We sought the share of Cr replaced by Mo at which the lattice parameter a of NbCr2 (cubic Laves) reaches 7.472 Å, within 0.030 Å, using PET-OMat-S calculations in UPET. No setting other than 0, 25, 50, 75 and 100 % is accessible to the calculations.

At 75 %, the first calculation gave 7.341 Å. The value was too low, but one run cannot show the direction. We therefore ran a second calculation at 100 % and obtained 7.458 Å. This lies within the tolerance of the target value. No further runs are needed.